I wanted to know at which pressure the density of TiSnC2 (R-3m) would come to 6.820 g/cm³, within 0.010 g/cm³. This was worked out with PBEsol calculations in VASP 6.6.1. Because runs were possible at 0, 1.5, 3 and 6 GPa only, the search was restricted to this set of settings.

I started at 1.5 GPa, which gave 6.873 g/cm³. At this point the value was too high. From physics, pressure raises the density. Following this, 0 GPa was run next and gave 6.825 g/cm³. This result was close enough to the target of 6.820 g/cm³, and the search was stopped after two runs.